The aim was to identify, among 9 crystals of space group R3m, a crystal whose effective hole mass is 0.418 mₑ to within 0.010 mₑ, with each candidate calculated in turn by r2SCAN in VASP 6.6.1.

The following table collects the minimum direct gaps of the candidates, which are known from earlier calculations.

```
candidate    minimum direct gap (eV)
AlIn4Sb5                       0.315
Cd4Te2SeS                      0.501
GaCdSbSe                       0.556
Zn2Cd3Se2S3                    1.204
Al5As2P3                       2.646
Al2GaInP4                      1.678
Al4P3N                         0.893
Zn3BeTe4                       2.141
MgTiO3                         3.716
```

Among crystals of space group R3m, a larger minimum direct gap has mostly gone with a larger effective hole mass in earlier results, and the choice of candidates is guided by this.

1. For the first candidate, MgTiO3, the calculation gives 1.458 mₑ.
2. With the result above the target, we turned to Al4P3N, whose minimum direct gap of 0.893 eV is smaller, and found 0.409 mₑ.

With this result, the search has found the crystal it was looking for, after two runs.